**NiPdGe (P4/nmm): setting the density by way of the biaxial strain in the (001) plane**

We want the biaxial strain in the (001) plane at which NiPdGe (P4/nmm) has a density of 9.278 g/cm³, give or take 0.020 g/cm³. To find it we run PBE calculations with VASP 6.6.1. What we have to work with is a fixed set of settings, namely -1.5, 0, +1.5 and +3 %.

The first run is at 0 %, and it comes out at 9.444 g/cm³.

What we have so far is too high. Physics helps here: stretching a crystal usually lowers its density. Following that, the next setting is +1.5 %, and it gives 9.285 g/cm³. This lands close enough to 9.278 g/cm³, so we are done after two runs.